The search covers 11 films with (110) faces that contain platinum. Sought: a work function of 4.876 eV within 0.020 eV, calculated with PBEsol in VASP, one candidate per run.

Earlier calculations give the following mean nearest-neighbour distance for the candidates.

| candidate | crystal structure | film | mean nearest-neighbour distance (Å) |
|---|---|---|---|
| Zr4CuAuPt2(110) | – | 9 Å, Au at the surface | 2.76 |
| Ni2Pt(110) | – | 8 Å, Pt at the surface | 2.43 |
| NiPtSi2(110) | P4mm | 9.2 Å | 2.34 |
| Ga2NiPt(110) | P4/mmm | 6.4 Å | 2.51 |
| Al4Co2NiPt(110) | P4/mmm | 4.0 Å | 2.47 |
| Pt2SnPb3Te6(110) | – | 10 Å, Pt at the surface | 2.95 |
| FeCo2Pt3(110) | P4/mmm | 7.5 Å | 2.55 |
| Fe2NiPt(110) | Pmmm | 8.5 Å | 2.47 |
| AlPt(110) | P4/mmm | 9.0 Å | 2.59 |
| CoNiPt2Si4(110) | – | 9 Å, Co at the surface | 2.32 |
| Fe2PdPt(110) | Pmmm | 4.3 Å | 2.50 |

Among films with (110) faces that contain platinum, those with a larger mean nearest-neighbour distance have mostly had a smaller work function in earlier results. The choice follows this trend.

Starting with NiPtSi2(110), the work function comes out as 4.918 eV.

Since the value is above the target, Ni2Pt(110) follows, with its larger mean nearest-neighbour distance of 2.43 Å. It gives 5.292 eV.

Contrary to the expected trend, Ni2Pt(110) ends up further from the target. The mean nearest-neighbour distance does not account for everything. A larger mean nearest-neighbour distance should lower the result. Candidate AlPt(110) (2.59 Å) gives 4.870 eV.

This crystal meets the target within tolerance, found after three runs. End of search.